Using PET-OMat-S in UPET, we calculate the formation energy of 11 crystals of space group Immm one at a time until we find one at -0.854 eV/atom, within 0.040 eV/atom. We start from the mean nearest-neighbour distance of each candidate, which earlier calculations provide:

| candidate | mean nearest-neighbour distance (Å) |
|---|---|
| Co3Ni2Si10 | 2.31 |
| AlIn5P6 | 2.66 |
| Al3CoPtRh | 2.54 |
| HfTi2C3 | 2.19 |
| Ta3NiC4 | 1.88 |
| NbPSe | 2.54 |
| Cu2Pt | 2.62 |
| AlIn5Sb6 | 3.08 |
| AlIn5As6 | 2.88 |
| ZrTi2N3 | 2.14 |
| Pt2Ir | 2.75 |

Earlier results for crystals of space group Immm show that those with a larger mean nearest-neighbour distance mostly have a higher formation energy. We use this to guide the choice of candidates.

The first candidate is AlIn5P6, and its formation energy comes out as 0.204 eV/atom. Since the value is too high, we picked ZrTi2N3, which has a smaller mean nearest-neighbour distance of 2.14 Å. The result is -1.747 eV/atom. The last two results define a straight line that reaches the target at a mean nearest-neighbour distance of about 2.38 Å. Among those left, Co3Ni2Si10 is closest (2.31 Å), and its result is -0.434 eV/atom. A linear estimate from the two most recent results gives a mean nearest-neighbour distance of about 2.26 Å. The nearest remaining crystal is HfTi2C3, with 2.19 Å, and it gives -0.868 eV/atom. With this value inside the tolerance, the search is complete and this crystal is the answer.